**A screen of crystals that contain indium for a chosen elastic constant C11**

Using PET-OMAD-S in UPET, the elastic constant C11 was computed candidate by candidate to find, among 9 crystals that contain indium, one at 44 GPa within 5 GPa. The following table lists the candidates together with their mean nearest-neighbour distance, taken from earlier calculations.

```
candidate       structure  mean nearest-neighbour distance (Å)
GaIn4As5            I-4m2                                 2.59
AlIn2As2N           I-4m2                                 2.34
Ga3In4As2P5           R3m                                 2.47
TiInAu       half-Heusler                                 2.71
YAl2InAs4          P4/mmm                                 2.73
Al3In3PN5            P3m1                                 2.01
MgInAgSn            F-43m                                 3.05
Mg2GaIn3O8           R-3m                                 2.05
InBiTe               P3m1                                 3.07
```

For crystals that contain indium, earlier results indicated that the elastic constant C11 was mostly lower when the mean nearest-neighbour distance was larger. The choice of candidates followed this trend. First, 116 GPa was obtained for Ga3In4As2P5. This result was too high, so a crystal with a larger mean nearest-neighbour distance was taken next: MgInAgSn, with 3.05 Å, gave 44 GPa. The result met the target of 44 GPa within the tolerance, and this crystal was taken as the one sought.